Which thickness of a hydrogen-capped film with (001) faces gives Si (diamond) a minimum direct gap of 3.417 eV, within 0.100 eV? We address this with HSE06@PBE calculations in GPAW. The crystal structures were relaxed beforehand with PBEsol. Calculations are available only at 4.1, 9.5, 14.9 and 20.4 Å.

We start at 9.5 Å. This gives 1.958 eV.

This value is too low. One run does not show the direction, so we try 4.1 Å. It gives 3.355 eV.

With this result inside the tolerance, the search stops.